Which of 12 crystals of space group Cm has a band gap of 4.34 eV, within 0.10 eV? We calculated the band gap for one candidate at a time with PBE0 in VASP. The geometries used here come from an earlier relaxation with PBEsol. Each candidate's mean atomic mass, already known, is given below.

```
candidate    mean atomic mass (u)
ScGaB2N4                    24.04
MgZnO2                      30.42
NaLiSi4N6                   18.86
ScAl4InN6                   29.31
HfSiN2O                     50.12
Al5AsP4                     33.37
Sc2Sn2Te4Se                101.86
Ba2SrTi3O9                  43.32
Ga6SbAsP4                   61.58
Al6SbAsP4                   40.21
AlGa4InAs6                  72.52
GaAlP2                      39.66
```

Among earlier results for crystals of space group Cm, those with a higher mean atomic mass mostly have a smaller band gap, which guides the choice here.

First up is Al5AsP4: its band gap comes out at 2.69 eV. The value is too low, so the next candidate, NaLiSi4N6, has a lower mean atomic mass (18.86 u). It yields 6.78 eV. The last two results, taken on a straight line, point to a mean atomic mass near 27.52 u. Next is ScAl4InN6, closest at 29.31 u. It gives 4.89 eV. A straight line through the last two results puts the target at a mean atomic mass of about 32.35 u. Of those left, MgZnO2 comes nearest (30.42 u), and it gives 4.34 eV. That identifies the crystal sought, and no further candidates are needed.